Targeting a given effective electron mass within crystals of four elements

Calculations with LDA in VASP 6.6.1 were performed for one candidate at a time, to identify which of 14 crystals of four elements has an effective electron mass of 0.41 mₑ within 0.02 mₑ.

For each candidate, the band gap is available from earlier calculations and is given in the following table.

| candidate | band gap (eV) |
|---|---|
| AlB2PN2 (I-4m2) | 0.840 |
| Na4SiGeO6 (Cm) | 3.430 |
| Mg4ZnCdSe6 (P3m1) | 1.431 |
| SiGe3Se4S4 (P1) | 1.286 |
| Ba2TaBiO6 (I4/m) | 2.521 |
| Mg2ZnCdO4 (P3m1) | 0.977 |
| HfSi4GeN8 (R3m) | 1.457 |
| ZrSi4GeN8 (R3m) | 1.341 |
| Ba2SbPO6 (Fm-3m) | 1.923 |
| Ag2SiTeO6 (R3) | 0.445 |
| SrHfAl2O6 (R32) | 3.797 |
| Cd4TeSe2S (Pm) | 0.298 |
| Li4Si3GeO10 (P1) | 4.590 |
| MgSnBi2O6 (R3) | 3.004 |

The choice of candidates relied on earlier results for crystals of four elements, in which the effective electron mass is mostly larger where the band gap is larger.

For Na4SiGeO6, the first candidate, the calculated effective electron mass is 0.44 mₑ. The result is too high. The next candidate, Ba2TaBiO6, has a smaller band gap (2.521 eV) and gives 0.53 mₑ. Contrary to the expected trend, the result for Ba2TaBiO6 is further from the target. The band gap is therefore not all that counts. Further candidates were calculated. To lower the result, a candidate with a smaller band gap was selected: Ba2SbPO6, with 1.923 eV. It gives 0.40 mₑ. The result matches the target of 0.41 mₑ within the tolerance, so this is the crystal sought.